This search looks for the biaxial strain in the (001) plane at which ZrHfO4 (Pc) has a minimum optical phonon frequency of 127.01 cm⁻¹, within 0.50 cm⁻¹. Each run uses r2SCAN in the unnamed code. Runs are available only at -1, -0.5, 0, +0.5 and +1 %.

The search starts at 0 %. The result is 125.61 cm⁻¹.

This is below the target. A second run at +0.5 % is needed to see the trend. It gives 123.15 cm⁻¹.

A straight line through the last two runs reaches the target at about -0.28 %. The nearest available setting is -0.5 %. It gives 127.90 cm⁻¹.

No available setting reaches 127.01 cm⁻¹ within the tolerance. The bracketing neighbours are -0.5 % and 0 %. The closest result is 127.90 cm⁻¹, from -0.5 %. A straight line through both results crosses the target at roughly -0.31 %.